### Bulk modulus of InN (zinc blende) as a function of share of N replaced by As

The aim is to find the share of N replaced by As at which the bulk modulus of InN (zinc blende) reaches 57 GPa, within 4 GPa. This is determined with r2SCAN calculations in VASP. Runs are available at 0, 25, 50, 75 and 100 % and at no intermediate or further settings.

The run at 50 % is the first and gives 86 GPa.

The result is too high. A second run at 100 % is needed to see the direction of the change and gives 58 GPa. This meets the target within the tolerance. The search stops here, with two runs made in total.